### Screening crystals of space group Pmm2 that contain phosphorus by bulk modulus

The question: which of 13 crystals of space group Pmm2 that contain phosphorus has a bulk modulus of 60.5 GPa, within 1.0 GPa? We calculate the bulk modulus with r2SCAN in VASP, one candidate at a time.

The table lists the mean nearest-neighbour distance of each candidate, as known from earlier calculations.

| candidate | mean nearest-neighbour distance (Å) |
|---|---|
| Ga4Sb3P | 2.51 |
| AlInBiP | 2.56 |
| AlGaPN | 2.07 |
| Mg3AsP | 2.61 |
| In4Sb3P | 2.70 |
| Al4As3P | 2.42 |
| In4SbAsP2 | 2.63 |
| GaInAsP | 2.46 |
| AlInAsP | 2.45 |
| In4As3P | 2.60 |
| In4BiSbP2 | 2.67 |
| Ga4As3P | 2.41 |
| In2AsP | 2.58 |

Among crystals of space group Pmm2 that contain phosphorus, a larger mean nearest-neighbour distance mostly goes with a lower bulk modulus, according to earlier results. That helps us pick the next candidate.

1. First up is AlGaPN, with a bulk modulus of 127.6 GPa.
2. Since the result is above the target, we pick In4As3P, with a larger mean nearest-neighbour distance of 2.60 Å. Result: 60.7 GPa.

This is the crystal we were looking for, found after two runs.